Which of 9 crystals with the wurtzite structure has a band gap of 3.31 eV, within 0.09 eV? We calculate the band gap with HSE06 in PySCF, one candidate at a time. The crystal structures come from an earlier relaxation with PBEsol.

Already known for each candidate is the mean atomic mass, listed here:

```
candidate	mean atomic mass (u)
CuI	95
AlAs	51
HgS	116
SiC	20
AgI	117
SnS	75
AuI	162
AlSb	74
SiSn	73
```

For crystals with the wurtzite structure, earlier results link a higher mean atomic mass to a smaller band gap in most cases. The search uses this to pick candidates.

The first calculation treats CuI and yields 2.10 eV.

Since the value is too low, we choose AlAs, whose mean atomic mass is lower at 51 u. Its result is 2.45 eV.

The value is too low. Next comes SiC, with a lower mean atomic mass of 20 u, and it gives 3.30 eV.

This is the crystal sought. The search takes three runs in all.